Sought here is the biaxial strain in the (001) plane at which Hf4P4C (I4/mmm) attains a density of 6.673 g/cm³, within 0.010 g/cm³, as calculated with PBE in CP2K. For this search, the permitted settings are -3.6, -2.4, -1.2 and 0 % and no others.

Starting at 0 %, the calculation yields 6.611 g/cm³. So far the value is too low. Since stretching a crystal usually lowers its density, the next setting lies on the side that corrects this, and -1.2 % gives 6.679 g/cm³. With this, the search is complete after two runs. For exactly 6.673 g/cm³, interpolation between the runs suggests a setting of about -1.09 %.